Using PET-MAD-S 1.6 in UPET, the longitudinal speed of sound was calculated for one candidate at a time, to find which of 10 crystals of three elements reaches 4.792 km/s, within 0.100 km/s.

Below, each candidate is listed with its volume per atom as found in earlier calculations.

| candidate | structure | volume per atom (Å³) |
|---|---|---|
| ZrNF | half-Heusler | 11.5 |
| InPbI3 | Cmcm | 41.6 |
| TiV3Rh12 | Im-3m | 13.5 |
| TaVSi2 | Pmmm | 14.2 |
| Zr5CN4 | R-3m | 12.4 |
| Si3Ge4Sn3 | Cm | 25.5 |
| TaW2N3 | R32 | 10.4 |
| In3SbAs2 | P2/m | 24.7 |
| InAlSb2 | P-4m2 | 32.1 |
| Ru3WN4 | P-3m1 | 10.2 |

Among crystals of three elements, a larger volume per atom has mostly gone with a lower longitudinal speed of sound in earlier results, and the search uses this. First in line is TiV3Rh12. Its longitudinal speed of sound is 6.136 km/s. Since the value is too high, the next candidate should have a larger volume per atom. That is Si3Ge4Sn3, at 25.5 Å³, and it yields 4.736 km/s. This crystal meets the target of 4.792 km/s and is the one we wanted. The search took two runs.